Here is a search problem. Which of these 11 crystals of four elements has a maximum instantaneous d-shell moment of 4.10 μB to within 0.10 μB? We answer it with w2dynamics at the PBEsol+DMFT level, one candidate after another. Before these calculations, the crystal structures had been relaxed with r2SCAN. DMFT describes the paramagnet at 600 K. The table below lists the maximum lasting d-shell moment of each candidate, known from earlier calculations.

| candidate | structure | max. lasting moment of a d shell (μB) |
|---|---|---|
| SrCuPbO3 | C2/c | 0.103 |
| CaYFe2O5 | P4/mmm | 4.098 |
| TiNbSi2Ge2 | F222 | 0.083 |
| MnCoRhGe | F-43m | 3.683 |
| TaFePb2O6 | Pmm2 | 4.674 |
| ZrCoBC | P4/nmm | 0.131 |
| MnCu2GeTe4 | I-42m | 4.303 |
| NbV2WSi4 | Pmm2 | 0.290 |
| Sr2ZrRuO6 | I4/m | 1.690 |
| TiNbAlC | P-3m1 | 0.078 |
| Ga4Co6GeSn3 | C2 | 0.289 |

For crystals of four elements, earlier results show the maximum lasting d-shell moment and the maximum instantaneous d-shell moment mostly rising together, so a larger maximum lasting d-shell moment suggests a larger maximum instantaneous d-shell moment. That guides our choice.

The first candidate is TiNbAlC. Its maximum instantaneous d-shell moment comes out as 1.69 μB.

This is too low, so a crystal with a larger maximum lasting d-shell moment is chosen next: MnCoRhGe, with a maximum lasting d-shell moment of 3.683 μB. It gives 3.82 μB.

Using a linear estimate through the last two points, we aim for a maximum lasting d-shell moment of about 4.157 μB. That leads us to CaYFe2O5, with 4.098 μB, and the result is 4.16 μB.

The result is close enough, so the search can stop here with this crystal.